The question here is which of the 8 crystals that contain bismuth comes to a degree of spin polarisation near the Fermi level of 37.95 %, to within 3.00 %. Calculations are done one candidate at a time, with AM05 in SIESTA. Each candidate's mean atomic mass, known in advance, is as follows.

```json
[
  {"candidate": "FeRuBi2O6", "structure": "C2/m", "mean atomic mass (u)": 67},
  {"candidate": "Al2RuBiO6", "structure": "R3", "mean atomic mass (u)": 46},
  {"candidate": "AlFeBi2O6", "structure": "C2/m", "mean atomic mass (u)": 60},
  {"candidate": "MnBi", "structure": "NiAs type", "mean atomic mass (u)": 132},
  {"candidate": "CaCoNiBi2", "structure": "I-4m2", "mean atomic mass (u)": 115},
  {"candidate": "FeRuBi2O6", "structure": "R3", "mean atomic mass (u)": 67},
  {"candidate": "Sc2RuBiO6", "structure": "R3", "mean atomic mass (u)": 50},
  {"candidate": "Fe2RuBiO6", "structure": "R3", "mean atomic mass (u)": 52}
]
```

For crystals that contain bismuth, earlier results link a higher mean atomic mass to a lower degree of spin polarisation near the Fermi level in most cases, so candidates were chosen with this in mind.

1. Starting with MnBi, the calculated degree of spin polarisation near the Fermi level is 2.18 %.
2. With the result too low, the next choice is CaCoNiBi2, which has a lower mean atomic mass (115 u). The calculation gives 38.60 %.

The result lies within the tolerance, which makes this the crystal being looked for.